Search over pressure for HgMo4Pb (C2/m). Goal: density 13.03 g/cm³ ± 0.04 g/cm³. Each run uses PBEsol in VASP. Runs are available only at 0, 3, 6 and 12 GPa.

Run 1 at 0 GPa yields 12.66 g/cm³.
The last result was too low. Given that pressure raises the density, 6 GPa is chosen next. It yields 13.06 g/cm³.
This meets the target of 13.03 g/cm³ within tolerance, so no further runs are needed.
Interpolating between the runs gives about 5.55 GPa for exactly 13.03 g/cm³.